This section looks for the strain along [110] under uniaxial stress at which the volume per atom of Sr2HfRuO6 (I4/m) is 13.305 Å³, within 0.020 Å³. All runs use SevenNet-l3i5 in SevenNet. Calculations can be carried out only at the following settings: -2.4, -1.2, 0, +1.2 and +2.4 %.

At 0 %, the first run gives 13.222 Å³. At this stage the value is too low. Given that stretching a crystal usually gives it more volume, +1.2 % is the setting to try next, and it gives 13.310 Å³. This meets the target of 13.305 Å³ within the tolerance, and no further runs are needed after two runs.